The aim is to find the share of S replaced by Te that brings the density of Cu3SbS4 (I-42m) to 5.906 g/cm³ within 0.070 g/cm³. We calculate this with r2SCAN in VASP 6.6.1. We compute this quantity only at 0, 25, 50, 75 and 100 %.

The search begins at 0 %, which yields 4.725 g/cm³. Because the first run sits at an extreme setting and its value falls short of the target, every remaining candidate lies on one side. The next run uses 50 % and yields 5.617 g/cm³. A linear estimate from the last two runs puts the target near 66 %, so we run at 75 %, the closest available setting, and obtain 5.907 g/cm³. The result meets the tolerance, and no further runs are needed.